Screening crystals of space group P-6m2 that contain phosphorus for a target Young's modulus

To find a crystal among 8 crystals of space group P-6m2 that contain phosphorus with a Young's modulus of 319.12 GPa (within 4.00 GPa), candidates were calculated one after another at the r2SCAN level using the unnamed code.

From earlier calculations, the volume per atom is available for all candidates. These values are listed below.

```
candidate  volume per atom (Å³)
WP2                       16.53
K2ZnCdP2                  26.15
Ta4NbP5                   15.84
TaNb2P3                   15.94
Nb2AsP                    16.79
Mo2SbP                    16.83
Mo2SiP                    14.60
Mo2AsP                    15.25
```

Since earlier results for crystals of space group P-6m2 that contain phosphorus show that a larger volume per atom mostly goes with a lower Young's modulus, the candidates are chosen with this in mind.

We began with Mo2AsP, whose Young's modulus comes out as 323.97 GPa. Being too high, this led us to a candidate with a larger volume per atom, namely Ta4NbP5 (15.84 Å³), for which the calculation gives 317.77 GPa. As this value agrees with 319.12 GPa within the tolerance, this is the crystal sought, and the search ends here.